## ScAuGe (P6_3mc): adjusting pressure to reach a given density

This entry determines, by r2SCAN calculations in the unnamed plane-wave code, the pressure at which ScAuGe (P6_3mc) attains a density of 9.719 g/cm³ within 0.040 g/cm³. The available settings are limited to 0, 2.5, 5 and 10 GPa. No other settings can be run.

Beginning with 0 GPa, I get 9.336 g/cm³. With the value too low at this point, I use the fact that pressure raises the density. Accordingly I run 2.5 GPa next, which gives 9.540 g/cm³. Drawing a straight line through the two latest results, I expect the target at roughly 4.7 GPa. The nearest setting I can use is 5 GPa. It gives 9.731 g/cm³. This meets the target of 9.719 g/cm³ within the tolerance, so no further run is needed.